It is to be determined at which biaxial strain in the (0001) plane the volume per atom of Cr2AlC (P6_3/mmc) reaches 10.79 Å³, within 0.03 Å³. This is answered by calculations with PBEsol in Quantum ESPRESSO 7.5. Runs are restricted to the settings -1.2, 0, +1.2 and +2.4 %.

The first run is made at +1.2 % and gives 10.96 Å³. Because stretching a crystal usually gives it more volume and the current value is too high, -1.2 % is chosen for the next run. It yields 10.60 Å³. A straight line through the last two runs reaches the target at about +0.1 %. The nearest available setting, 0 %, is used next and gives 10.77 Å³. This result is accepted as within the tolerance, and the search is concluded.